# Finding the pressure that gives CuAg3Br2Cl2 (R-3m) a chosen lattice parameter a

At which pressure does the lattice parameter a of CuAg3Br2Cl2 (R-3m) reach 3.903 Å, within 0.006 Å? Calculations with PBE in Quantum ESPRESSO 7.5 answer this. For this question the available settings are 0, 1, 2, 3 and 4 GPa. No other values can be computed.

The result of the first run, at 0 GPa, is 3.935 Å. It is known that pressure usually shortens the lattice parameters. As the value obtained so far is too high, the search moves to 2 GPa, and the result there is 3.872 Å.

A linear estimate from the last two results places the target near 1.0 GPa, so the next run is at 1 GPa, the closest setting. It gives 3.902 Å. This meets the target of 3.903 Å within the tolerance, and no further runs are needed.